**A search through crystals that contain gallium for a wanted Young's modulus**

In this section I try to find which of 14 crystals that contain gallium has a Young's modulus of 68.8 GPa to within 9.0 GPa, calculating the Young's modulus of one candidate after another with PET-OMAD-S+D3(BJ) in UPET 0.3.1. The following table summarises the mean nearest-neighbour distance of each candidate as known from earlier calculations.

\begin{tabular}{lrr}
\hline
candidate & structure & mean nearest-neighbour distance (Å) \\
\hline
GaAlP2 & R3m & 2.34 \\
GaAlSb2 & P-4m2 & 2.62 \\
Al3GaInAs5 & Pm & 2.44 \\
YGaN2 & Pmc2\_1 & 2.01 \\
Ga4In4AsP7 & Pm & 2.39 \\
Al3Ga2In5As10 & Pm & 2.48 \\
ScAl2GaN4 & R-3m & 2.07 \\
Ga2AsP & P-4m2 & 2.36 \\
GaB2Sb2As & Imm2 & 2.18 \\
Y2Sc4GaInN8 & Pm & 2.23 \\
GaAs & zinc blende & 2.43 \\
Al3GaSbAs2P & Pm & 2.42 \\
GaAlP2 & P-4m2 & 2.34 \\
AlGa3InN5 & Cm & 1.98 \\
\hline
\end{tabular}

Earlier results for crystals that contain gallium show that those with a larger mean nearest-neighbour distance mostly have a lower Young's modulus, and this trend was used to guide the choice of candidates.

I started with YGaN2, and its Young's modulus comes out as 87.7 GPa. Because the last result is too high, ScAl2GaN4 was taken next, as its mean nearest-neighbour distance of 2.07 Å is larger, and the calculation gives 418.5 GPa. This does not fit the rule of thumb, since the result for ScAl2GaN4 is further from the target, which means that more than the mean nearest-neighbour distance is involved, and the search continues. Because the last result is too high, GaAlSb2 was taken next, as its mean nearest-neighbour distance of 2.62 Å is larger, and the calculation gives 71.5 GPa. This is close enough to the target of 68.8 GPa, so this crystal is the one that was sought, found after three runs.